Which of 12 crystals that contain iron has a formation energy of −0.4872 eV/atom, within 0.0100 eV/atom? The formation energy is calculated for one candidate at a time, with PBE in SIESTA 5.4.2.

The table lists the candidates with their known mean atomic mass.

```
candidate    structure  mean atomic mass (u)
FePdSi2           P2_1                  54.6
Mn6FeNi7        P4/mmm                  56.9
Fe3Pt2          P4/mmm                 111.5
Fe3Co2Pt        P4/mmm                  80.1
FeCo8Se4S4      I4/mmm                  57.1
FeNi              Cmmm                  57.3
ZnAl3FeNi3        P4mm                  47.3
Fe2Co4SiSb        R-3m                  62.2
Fe3Ni5PdPt3         Pm                  96.1
FeNi2Pt          P-6m2                  92.1
Cr2FeRuN        P4/mmm                  55.0
Mg2FeH6          Fm-3m                  12.3
```

Among crystals that contain iron, a higher mean atomic mass mostly goes with a higher formation energy, according to earlier results. The search made use of this.

The search starts with FeCo8Se4S4. The result is −0.2775 eV/atom. This exceeds the target. ZnAl3FeNi3 is chosen next, since its mean atomic mass of 47.3 u is lower. The result is −0.4923 eV/atom. This is the crystal that was looked for. No further crystals were checked.